Which biaxial strain in the (001) plane gives Ti2SnPb3O9 (P4mm) a density of 8.322 g/cm³ within 0.008 g/cm³? Calculations with PBEsol in VASP answer this. No settings other than -1.5, -1, -0.5 and 0 % can be run.

A first calculation at 0 % returns 8.421 g/cm³. Since the first run, at the extreme setting, came out too high, the search can only move in one direction. -0.5 % comes next and gives 8.387 g/cm³. A straight line through the last two runs reaches the target at about -1.46 %. The nearest available setting is -1.5 %, which gives 8.255 g/cm³. A straight line through the last two results puts the target near -0.99 %. We run the nearest available setting, -1 %, and get 8.327 g/cm³. This meets the target within the tolerance, which ends the search.